### Protocol: the biaxial strain in the (0001) plane needed for a target density of AlAs (wurtzite)

At which biaxial strain in the (0001) plane does the density of AlAs (wurtzite) come to 3.477 g/cm³, within 0.008 g/cm³? I settle this with PBE calculations in Quantum ESPRESSO 7.5. The set of settings I can compute is fixed to 0, +1, +2 and +3 %, and no other setting can be checked.

Run 1 is at 0 %. It gives 3.591 g/cm³. The result so far is too high. Since stretching a crystal usually lowers its density, I move to +2 %, which gives 3.481 g/cm³. The result lies within the tolerance. I end the search after two runs.